# Which of the crystals of three elements has the desired formation energy

The aim of this search is to find which of 13 crystals of three elements has a formation energy of -0.412 eV/atom, within 0.100 eV/atom. The formation energy is calculated with PBEsol in VASP 6.6.1 for one candidate at a time.

The mean atomic mass of every candidate is already known and is listed in the following table.

| candidate | structure | mean atomic mass (u) |
|---|---|---|
| GePb5C4 | Imm2 | 116 |
| AlCo3Cu4 | P3m1 | 57 |
| V3Sb2Se3 | P-62m | 79 |
| Pb5Te3S2 | I4/mmm | 148 |
| InSbTe2 | I4/mcm | 123 |
| HfNb4C5 | R-3m | 61 |
| Si3GeO8 | P321 | 24 |
| Ca3WO6 | P2_1/c | 40 |
| ZnCuO2 | Pmma | 40 |
| Mn5CoSi6 | Immm | 42 |
| Mg4GeSn | P4/mmm | 48 |
| Sr4TeS3 | Pm-3m | 72 |
| Ga3Pb2S2 | R-3m | 98 |

For crystals of three elements, it is known from earlier results that the mean atomic mass and the formation energy mostly rise together: those with a higher mean atomic mass tend to have a higher formation energy. This served as a guide in choosing. The first candidate is Mg4GeSn, and its formation energy comes out as -0.231 eV/atom. Since the result lies above the target, the next candidate should have a lower mean atomic mass. This is Mn5CoSi6, with 42 u, and its calculation gives -0.348 eV/atom. This value meets the target within the tolerance, so this crystal is the one being looked for.